## A search among crystals that contain antimony for a given volume per atom

Among 13 crystals that contain antimony, the target is a volume per atom of 32.51 Å³ to within 0.60 Å³. Calculations use PBEsol in GPAW and treat one candidate at a time. The mean atomic mass of each candidate is already known and listed below.

\begin{tabular}{lrr}
\hline
candidate & structure & mean atomic mass (u) \\
\hline
InAlSb2 & Pmn2\_1 & 96.33 \\
BaMn2Sb2 & I4/mmm & 98.15 \\
BiSb & R3m & 165.37 \\
LiSbS2 & C2/c & 48.21 \\
Al2Ga2SbAs3 & P3m1 & 67.49 \\
ZnSbAsO & P4/nmm & 69.52 \\
TlGe2SbN4 & I-4 & 65.93 \\
Ga3BSbAs3 & Cm & 70.81 \\
AlGa4Sb5 & I-4 & 91.47 \\
BiSb6 & C2/m & 134.22 \\
SbAs3 & Pm & 86.63 \\
In3Sb2As & Imm2 & 110.48 \\
Ca2SbI & P3m1 & 82.20 \\
\hline
\end{tabular}

Earlier results for crystals that contain antimony show that those with a higher mean atomic mass mostly have a larger volume per atom. This guides the choice of candidates.

The first candidate is TlGe2SbN4, with a volume per atom of 14.62 Å³.

The result falls short of the target. Moving to a higher mean atomic mass, we take BiSb6 (134.22 u), which gives 29.19 Å³.

Since the value is below the target, the next candidate has a higher mean atomic mass: BiSb at 165.37 u, giving 32.14 Å³.

The search therefore ends: this is the crystal sought.